# Finding the biaxial strain in the (100) plane that gives Sr2RuSnO6 (I4/m) a chosen mean nearest-neighbour distance

For Sr2RuSnO6 (I4/m), we look for the biaxial strain in the (100) plane at which the mean nearest-neighbour distance comes to 2.128 Å, within 0.001 Å. Each run is a calculation with PBE in VASP. Calculations are available only at the following settings: -1, -0.5, 0, +0.5 and +1 %.

We start at 0 % and obtain 2.132 Å.

The value so far is too high. Since stretching a crystal usually moves its atoms apart, the next setting should lie on the side this indicates, so we try −1 %. It gives 2.123 Å.

A straight line through the last two runs reaches the target at about −0.44 %. The nearest available setting is −0.5 %, which gives 2.128 Å.

That is close enough to 2.128 Å, and the search stops after three runs.